## Search for a target transverse speed of sound in a set of crystals of three elements

Which of 10 crystals of three elements has a transverse speed of sound of 1.9 km/s, within 0.1 km/s? The transverse speed of sound is calculated for one candidate at a time with PBE in Quantum ESPRESSO.

The table below lists the volume per atom of each candidate, taken from previous calculations.

| candidate | structure | volume per atom (Å³) |
|---|---|---|
| Na2BrCl | P4/mmm | 25.48 |
| MoSi3C4 | P3m1 | 11.09 |
| TiGa3N4 | Pm-3m | 9.95 |
| Li8SeO3 | Pm-3m | 10.61 |
| MgZn3Se4 | P-43m | 24.34 |
| ScInO3 | P6_3/mmc | 13.14 |
| AlNi3C | Pm-3m | 10.73 |
| GeSnO3 | cubic perovskite | 13.25 |
| Y2Te2S | P-6m2 | 34.17 |
| KNbO3 | R3m | 13.39 |

Earlier results for crystals of three elements show that those with a larger volume per atom mostly have a lower transverse speed of sound. This relation guides the choice of the next candidate.

1. The first candidate is Na2BrCl, with a transverse speed of sound of 2.2 km/s.
2. The result is too high, so a crystal with a larger volume per atom is taken next: Y2Te2S, with a volume per atom of 34.17 Å³. It gives 1.9 km/s.

This candidate satisfies the target within the tolerance, which completes the search after two runs.